Finding the share of As replaced by Sb that gives Ga2AsP (Pm) a chosen formation energy

The aim here is to find the share of As replaced by Sb at which the formation energy of Ga2AsP (Pm) reaches -0.25 eV/atom, to within 0.01 eV/atom. This was done with calculations using MACE-MPA-0 in MACE 0.3.16. It should be said that runs could only be carried out at 0, 33.3, 66.7 and 100 %, and no intermediate settings were considered.

At 33.3 %, the first calculation gives -0.33 eV/atom. Since this is too low and a single run gives no direction, a second run followed at 66.7 %, giving -0.29 eV/atom. The value moved towards the target without reaching it, so 100 % was tried next and gives -0.25 eV/atom. Since this is within the tolerance, the search stopped at this point, having taken three runs.